Value of the biaxial strain in the (0001) plane for a chosen density in Ti2ZnCdO6 (R3)

For Ti2ZnCdO6 (R3), the biaxial strain in the (0001) plane is sought at which the density comes to 5.37 g/cm³ within 0.01 g/cm³. The runs use MACE-MPA-0 in MACE. Calculations are available only at the following settings: -1, -0.5, 0, +0.5 and +1 %.

The first run, at −0.5 %, gives 5.40 g/cm³. The result is too high, and because stretching a crystal usually lowers its density, the next setting is +0.5 %. It yields 5.33 g/cm³. Drawing a straight line through the last two results puts the target near −0.07 %. At 0 %, the nearest setting, the value is 5.37 g/cm³. This is within the tolerance, which ends the search after three runs.